This search looks for the biaxial strain in the (010) plane that gives Ni4CuAg7Sn4 (Pm) a strain normal to the plane of 1.59 %. The tolerance is 0.20 %. Each run uses PBE in VASP. Only -2, -1, +1 and +2 % can be used. Other settings are not available for runs.

A first calculation at +2 % gives -2.10 %. The value so far is too low. It is known that a crystal that is stretched in a plane usually gets thinner across it. The next setting is therefore -1 %. It gives 1.03 %. The last two runs suggest, on a straight line, a setting of about -1.5 %. The nearest available one is -2 %. At -2 %, the value is 2.10 %. No setting meets the target. Its value, 1.59 %, falls between the results for -2 % and -1 %. These two settings are neighbours. Both miss by more than the tolerance. -2 % comes closest, with 2.10 %. Linear interpolation puts the target at about -1.5 %.